The question is which biaxial strain in the (010) plane brings the density of NbVO4 (Cmmm) to 5.27 g/cm³, within 0.01 g/cm³. Calculations with PBEsol in Quantum ESPRESSO answer it. The set of possible settings is limited to 0, +1, +2 and +3 %.

At 0 %, the first result is 5.34 g/cm³. The value so far is too high. It is known that stretching a crystal usually lowers its density. This points to +1 %. The run there gave 5.26 g/cm³. This is close enough to 5.27 g/cm³. The search is complete. Between the runs, the value 5.27 g/cm³ would fall at roughly +0.88 %.